# Finding the biaxial strain in the (100) plane that gives InCu7O4 (P2/m) its target band gap

The question for InCu7O4 (P2/m) is at which biaxial strain in the (100) plane its band gap reaches 1.524 eV, within 0.010 eV. We answer it with PBE0 calculations in VASP. The crystal structures had been relaxed beforehand with PBE. The choice is restricted to the settings we can actually run, which are -1.5, 0, +1.5 and +3 %.

The first run, at 0 %, gives 1.609 eV. Too high so far. One run is not enough to know which way to go, so a second one at -1.5 % follows, giving 1.691 eV. A straight line through the last two runs reaches the target at about +1.6 %. The nearest available setting is +1.5 %, which gives 1.529 eV. That result is within the tolerance, which wraps up the search after three runs.